# Search for a target density among crystals that contain zirconium

Which of 13 crystals that contain zirconium has a density of 5.6 g/cm³, within 0.2 g/cm³? The density is calculated with PET-OMAD-S in UPET, one candidate at a time. For all candidates, the mean atomic mass is known in advance:

| candidate | structure | mean atomic mass (u) |
|---|---|---|
| Zr2Hf2CN3 | Imm2 | 74.18 |
| Zr4NbN5 | R-3m | 52.78 |
| ZrBe | C2/m | 50.12 |
| Zr2N2O | Cc | 45.29 |
| Zr4CuAg | C2/m | 89.39 |
| Sr6ZrO8 | Fm-3m | 49.66 |
| Ba2ZrTiO6 | P4/mmm | 50.97 |
| Zr2PdPtSi4 | Pm | 74.54 |
| ZrTi3O8 | Pm | 30.23 |
| Lu3ZrSe4 | Pm-3m | 116.50 |
| Zr5Al2C3 | R-3m | 54.61 |
| ZrHfTi2Si2Ge2 | Pm | 70.86 |
| Zr2HfNbSi4 | Pmmm | 70.77 |

The choice is guided by earlier results for crystals that contain zirconium, in which a higher mean atomic mass mostly coincides with a higher density. The first candidate is Sr6ZrO8, with a density of 4.8 g/cm³. The value is too low, so we turn to Zr5Al2C3, whose mean atomic mass is higher at 54.61 u. Its result is 5.6 g/cm³. This result lies within the tolerance, so this crystal is the one looked for.